Goal: the share of N replaced by P at which the lattice parameter c of GaAl3N4 (P6_3mc) reaches 5.110 Å, within 0.070 Å. Calculations use PBE in VASP. The available settings are 0, 25, 50, 87.5 and 100 %. No others can be run.

The first run is at 25 %. It gives 5.350 Å.

Above target. With one point the trend is unknown, so 0 % is tried next. Result: 5.084 Å. Done. 0 %, with 5.084 Å. Total: two runs.